Here the task is to find, among 13 crystals that contain tin, a crystal with a density of 8.61 g/cm³, within 0.20 g/cm³. The density is calculated in the unnamed plane-wave code with PBE, candidate by candidate. The search can draw on the mean atomic mass of each candidate, already known and given in the table below.

\begin{tabular}{lr}
\hline
candidate & mean atomic mass (u) \\
\hline
SnO2 (P4\_2/mnm) & 50.24 \\
MnRh2Sn (Heusler) & 94.87 \\
SnPb3O (Pm-3m) & 151.26 \\
Ga2InSn3 (I-4m2) & 101.73 \\
ZnSnPF (P4/mmm) & 58.52 \\
Ge2SnO6 (C2) & 40.00 \\
Si3Sn2Pb3 (P3m1) & 117.91 \\
SnTeS (R3m) & 92.79 \\
Ni3SnPbS2 (R-3m) & 80.87 \\
Si3Ge10Sn3 (Imm2) & 72.92 \\
Si2Ge3Sn (I-4m2) & 65.46 \\
SiSn (P-6m2) & 73.40 \\
ZnSnSb2 (P-4m2) & 106.90 \\
\hline
\end{tabular}

Earlier results for crystals that contain tin show that those with a higher mean atomic mass mostly have a higher density. This relation guides the choice among the candidates.

SiSn is taken first, with a result of 4.42 g/cm³.

Since the value is too low, SnPb3O is chosen next for its higher mean atomic mass of 151.26 u. It yields 9.51 g/cm³.

This is too high, so a crystal with a lower mean atomic mass comes next: Si3Sn2Pb3, with a mean atomic mass of 117.91 u. It gives 6.10 g/cm³.

Across three runs, the search narrowed the mean atomic mass of the wanted crystal to the interval from 117.91 u to 151.26 u, as the results and the guiding rule require. The candidate list holds no untried crystal in that interval, and the search ends without a result. The closest value obtained was that of SnPb3O, 9.51 g/cm³.